Candidates among crystals of space group P-6m2 for a wanted effective hole mass

I looked for an effective hole mass of 1.483 mₑ, within 0.050 mₑ, among 9 crystals of space group P-6m2. Each candidate was calculated in turn, using PBE in VASP. From earlier calculations, the candidates have the following minimum direct gaps.

| candidate | minimum direct gap (eV) |
|---|---|
| In3BrCl2 | 1.288 |
| La2ZrS2N2 | 0.388 |
| Sc5AlN6 | 1.478 |
| BaLa3Sb3S | 1.097 |
| GaInBi2O6 | 1.925 |
| Li2GaInO4 | 2.010 |
| ScAlN2 | 1.660 |
| MgSc2SiO6 | 2.115 |
| HfGaN2F | 1.521 |

Earlier results for crystals of space group P-6m2 show that those with a larger minimum direct gap mostly have a larger effective hole mass. I used that to pick the next candidate.

1. I started with BaLa3Sb3S, which gave 0.318 mₑ.
2. That is too low, so I picked a crystal with a larger minimum direct gap: MgSc2SiO6, at 2.115 eV. It gave 1.809 mₑ.
3. A straight line through the last two results puts the target at a minimum direct gap of about 1.892 eV. Of those left, GaInBi2O6 comes nearest, at 1.925 eV. It gave 1.384 mₑ.
4. Drawing a straight line through the last two points gives a minimum direct gap of roughly 1.969 eV. Li2GaInO4, at 2.010 eV, is the nearest one left. It gave 1.478 mₑ.

That matches 1.483 mₑ within the tolerance. This is the one. It took four runs.